Which of the crystals that contain indium meets a target maximum zone-centre phonon frequency without LO shift

Among 11 crystals that contain indium, one with a maximum zone-centre phonon frequency without LO shift of 645.34 cm⁻¹ within 20.00 cm⁻¹ is the goal. We compute the maximum zone-centre phonon frequency without LO shift candidate by candidate with r2SCAN+rVV10 in the unnamed code.

Earlier calculations supply the volume per atom for all candidates, and the table below lists them.

| candidate | structure | volume per atom (Å³) |
|---|---|---|
| In4Se3S | P3m1 | 28.8 |
| In3As2P | Imm2 | 27.2 |
| AlIn2As3 | P3m1 | 26.2 |
| YAlInN3 | P3m1 | 11.8 |
| AlIn2Sb3 | P3m1 | 32.7 |
| YIn2N3 | P-3m1 | 13.2 |
| AlIn2P3 | P3m1 | 23.7 |
| GaInSb2 | P3m1 | 31.5 |
| ZnIn2S4 | P6_3mc | 22.7 |
| ScAlIn2O6 | P-6m2 | 11.8 |
| ScInCS | P3m1 | 20.5 |

The choice follows a trend from earlier results for crystals that contain indium: those with a larger volume per atom mostly have a lower maximum zone-centre phonon frequency without LO shift.

First in line is GaInSb2, with a calculated maximum zone-centre phonon frequency without LO shift of 210.55 cm⁻¹. To raise the result, the next candidate is YIn2N3, whose volume per atom of 13.2 Å³ is smaller. It gives 585.54 cm⁻¹. The result falls short of the target. We turn to a crystal with a smaller volume per atom, YAlInN3 with 11.8 Å³, and obtain 653.66 cm⁻¹. This crystal is the one the search looks for, so the search ends.